Selection by substitution energy within a set of chlorine-doped crystals

Which of the 14 chlorine-doped crystals has a substitution energy of 0.86 eV, within 0.20 eV? To answer this, candidates were calculated one after another with PBEsol in the unnamed plane-wave code.

The table below gives the change in volume per atom of every candidate as known from previous calculations.

```
candidate    crystal structure                      defect  change in volume (%)
GeNi2O4                 spinel  Cl-doped, cell of 56 atoms                  2.07
Pt2TeSe2S                   Cm  Cl-doped, cell of 36 atoms                  0.76
K6Si2O7                 P2_1/c  Cl-doped, cell of 30 atoms                  7.69
Ba2ZrSnO6               P4/mmm  Cl-doped, cell of 40 atoms                  4.42
HfTi2N3                  P-3m1  Cl-doped, cell of 24 atoms                  4.87
Zn3Cd3TeSe5               P3m1  Cl-doped, cell of 36 atoms                  1.84
RuO3                    P6_322  Cl-doped, cell of 24 atoms                  3.86
La3GaO                   Pm-3m  Cl-doped, cell of 40 atoms                  3.07
MgZnO2                    R-3m  Cl-doped, cell of 28 atoms                  7.37
Ti4TaAl2C3                 R3m  Cl-doped, cell of 40 atoms                  1.15
GeSnSeS3                    P1  Cl-doped, cell of 36 atoms                  1.33
AlN                   wurtzite  Cl-doped, cell of 72 atoms                  2.39
Ti5Se4                    I4/m  Cl-doped, cell of 27 atoms                 -0.88
ZnCd5Se2S4                  Cm  Cl-doped, cell of 24 atoms                  2.46
```

Earlier data for chlorine-doped crystals suggest that the change in volume per atom and the substitution energy vary together: where the change in volume per atom is larger, the substitution energy is mostly higher as well. The choice of candidates followed this pattern.

Cl-doped AlN was calculated first, with a substitution energy of 7.44 eV. With the result above the target, the search moved to Cl-doped Ti5Se4, whose change in volume per atom is smaller at -0.88 %, and obtained 0.64 eV. To raise the value, a candidate with a larger change in volume per atom was selected. Cl-doped Pt2TeSe2S, with 0.76 %, gave 0.44 eV. The result for Cl-doped Pt2TeSe2S moved away from the target, contrary to the rule of thumb, which indicates that the change in volume per atom is not the only factor. The search was nevertheless continued. With the result below the target, the search moved to Cl-doped GeSnSeS3, whose change in volume per atom is larger at 1.33 %, and obtained 0.11 eV. The calculation for Cl-doped GeSnSeS3 moved the result in the wrong direction, showing that other factors besides the change in volume per atom play a part. The search went on. Since the value was too low, Cl-doped GeNi2O4 was calculated next, its change in volume per atom of 2.07 % being larger. The result was 3.00 eV. A straight line through the last two results places the target at a change in volume per atom of about 1.52 %. Of the remaining candidates, Cl-doped Zn3Cd3TeSe5 (1.84 %) comes closest, and it gave 0.79 eV. As the value lies within the tolerance, this is the crystal sought, found after six runs.